So we have 8 crystals with the spinel structure to pick from. Target lattice parameter a: 10.8652 Å, tolerance 0.1000 Å. Calculations are PBE in Quantum ESPRESSO, one crystal at a time. For each candidate we already know the mean atomic mass. Here it is:

| candidate | mean atomic mass (u) |
|---|---|
| Mg2SiO4 | 20 |
| NaTi2O4 | 26 |
| AlPt2O4 | 69 |
| Cr2CdSe4 | 76 |
| Al2CuO4 | 26 |
| LiV2O4 | 25 |
| Sc2NiSe4 | 66 |
| MgNi2O4 | 29 |

In crystals with the spinel structure, earlier results link the two. A higher mean atomic mass mostly means a larger lattice parameter a. We let that steer the choice.

Start with LiV2O4. It comes out at 8.2610 Å.

Too low. So next we want a higher mean atomic mass. That's Cr2CdSe4, at 76 u. It gives 10.8625 Å.

Target met. Cr2CdSe4 gives 10.8625 Å, after two runs in total.